# Finding a wanted mean nearest-neighbour distance among crystals of space group I4/mmm

Which of 10 crystals of space group I4/mmm has a mean nearest-neighbour distance of 2.22 Å, to within 0.03 Å? We calculate the mean nearest-neighbour distance one candidate at a time with PBEsol in the unnamed code.

For guidance, the table below gives the known mean atomic mass of each candidate.

```
candidate     mean atomic mass (u)
ZrCu2Si2                        55
YSc4N5                          34
CaNi2Ge2                        61
RbSe2                           81
Mg2FeNi4RhC2                    47
Hf6Ta                          179
Au2Pb3O5F2                      94
InAu3                          176
Zr3Ag                           95
ZnAg3Pt4                       146
```

Earlier results for crystals of space group I4/mmm show that those with a higher mean atomic mass mostly have a larger mean nearest-neighbour distance. This guides the choice of candidates.

The first candidate is Hf6Ta, and its mean nearest-neighbour distance comes out as 3.07 Å. Too high, so we pick a lower mean atomic mass. For ZrCu2Si2, with 55 u, we get 2.41 Å. Since the value is too high, we move to YSc4N5, which has a lower mean atomic mass (34 u). The result is 2.21 Å. This crystal is the one we were looking for.